# The transverse speed of sound of crystals of space group P4mm that contain rhodium: looking for a match

Which of 11 crystals of space group P4mm that contain rhodium has a transverse speed of sound of 3.434 km/s, within 0.030 km/s? We calculate the transverse speed of sound with PBEsol in the unnamed plane-wave code, one candidate at a time. Earlier calculations give us a starting point: the mean nearest-neighbour distance of each candidate, shown in the table below.

| candidate | mean nearest-neighbour distance (Å) |
|---|---|
| NbAlCuRh | 2.59 |
| NbGaRhRu | 2.61 |
| PtRhIr2 | 2.68 |
| TaCuRhRu | 2.61 |
| TiAlCuRh | 2.57 |
| AlRhRuW | 2.60 |
| TiAlRhRu | 2.59 |
| Ti2CuRh | 2.57 |
| NbAlCoRh | 2.53 |
| NbCuRhRu | 2.61 |
| TiAlCoRh | 2.53 |

For crystals of space group P4mm that contain rhodium, earlier results point to an opposite trend: a larger mean nearest-neighbour distance mostly means a lower transverse speed of sound. That trend guides our choice. The first candidate is TiAlCuRh, and its transverse speed of sound comes out at 3.093 km/s. That is too low, so next we take a crystal with a smaller mean nearest-neighbour distance: NbAlCoRh, whose mean nearest-neighbour distance is 2.53 Å. It gives 3.442 km/s. This crystal matches the target of 3.434 km/s, so the search ends after two runs.